You wanted to know what pressure brings the maximum zone-centre phonon frequency without LO shift of ScInN2 (P4/mmm) to 510 cm⁻¹, give or take 1 cm⁻¹. I ran PBE calculations in Quantum ESPRESSO to find out. The calculations can only be run at 0, 1.5, 3 and 4.5 GPa.

A first calculation at 0 GPa came out at 491 cm⁻¹. The opening run took the setting at one limit of the range and fell short. Every remaining candidate therefore lay on one side, and 1.5 GPa came next, giving 498 cm⁻¹.

Fitting a straight line to the last two runs points to about 4.1 GPa. The run at 4.5 GPa, as close to that as the settings allow, gave 510 cm⁻¹. That falls within the tolerance, so no further runs were needed.